Using VASP 6.6.1 at the r2SCAN level, we search for the biaxial strain in the (001) plane at which TaNbAs2 (Imm2) attains a minimum optical phonon frequency of 132.51 cm⁻¹, to within 0.50 cm⁻¹. No settings other than -2.4, -1.2, 0, +1.2 and +2.4 % were included in the calculations.

The search begins at +1.2 %, where the value is 129.77 cm⁻¹. This falls short of the target, and a single run does not indicate the direction of change, so a second run is performed at −1.2 %, giving 134.24 cm⁻¹. A straight line through the last two runs reaches the target at approximately −0.3 %. The nearest available setting, 0 %, gives 132.59 cm⁻¹. Agreement with 132.51 cm⁻¹ is thus achieved within the tolerance, concluding the search after three runs.